Here the share of Si replaced by Bi is varied until the distance to the site's neighbours of MoSi (P2_13) comes to 2.91 Å, allowing 0.01 Å either way. Each run is an r2SCAN calculation in VASP. The set of settings is fixed at 0, 6.25, 12.5 and 25 %, and runs outside that set are not possible.

Starting at 25 %, the calculation gives 2.97 Å. The first run used a setting at one end of the range, and its value came out too high. That leaves only the settings on one side, so the next run uses 6.25 %. It gives 2.91 Å. That counts as a match for the target, and the search is finished after two runs.